# The pressure at which La2O3 (P-3m1) reaches a target density

For La2O3 (P-3m1), we search for the pressure that gives a density of 6.45 g/cm³ within 0.02 g/cm³. The calculations use PBE in the unnamed plane-wave code. Only the settings -1, 0, 0.9, 2.1, 4.5, 9, 15 and 30 GPa are open to calculation.

Our first run uses 0 GPa and returns 6.50 g/cm³.
So far the result is too high, and pressure raises the density. The search therefore continues with -1 GPa and obtains 6.44 g/cm³.
This is close enough to the target of 6.45 g/cm³, which ends the search after two runs.
By interpolation, we estimate that exactly 6.45 g/cm³ lies at about -0.833 GPa.